The question: which of 9 crystals that contain tantalum has a formation energy of -2.434 eV/atom, within 0.070 eV/atom? The formation energy is calculated with PBEsol in VASP, one candidate at a time. For each candidate, earlier calculations provide the mean nearest-neighbour distance. These values are collected below.

| candidate | structure | mean nearest-neighbour distance (Å) |
|---|---|---|
| Ta5As6 | P6_3/mcm | 2.578 |
| Ta3B2 | P4/mbm | 2.233 |
| Ti2TaNb2N5 | C2/m | 2.126 |
| TaVSe2O2 | Cmmm | 2.167 |
| Zr2TaGe2C | P3m1 | 2.357 |
| ZrTa6C7 | C2/m | 2.217 |
| ScZrTaV | Pmm2 | 2.837 |
| ZrTa3Si4 | Pm | 2.515 |
| TaNb3Ga4O16 | C2 | 1.923 |

Earlier results for crystals that contain tantalum show a trend. Those with a larger mean nearest-neighbour distance mostly have a higher formation energy. We use this to guide the choice.

Starting with Zr2TaGe2C, we obtain 0.127 eV/atom. The last result is too high. So the next candidate has a smaller mean nearest-neighbour distance: TaNb3Ga4O16, at 1.923 Å. It gives -2.463 eV/atom. The target was -2.434 eV/atom. This crystal meets it, so the search stops here.